## Adjustment of biaxial strain in the (0001) plane to set the Drude plasma energy of Ga3Pt2 (P-3m1)

The Drude plasma energy of Ga3Pt2 (P-3m1) was to be brought to 5.52 eV, within 0.01 eV, by choice of the biaxial strain in the (0001) plane. The runs used r2SCAN in the unnamed plane-wave code. Only the settings -0.75, 0, +0.75 and +1.5 % were available for the runs.

At 0 %, the first run gave 5.45 eV. The result fell short of the target, but a single run gave no direction. A second run at +1.5 % gave 5.38 eV. Since the last step went the wrong way, -0.75 %, on the opposite side, was tried next. It gave 5.52 eV. With this the target was reached within the tolerance. The search took three runs in total.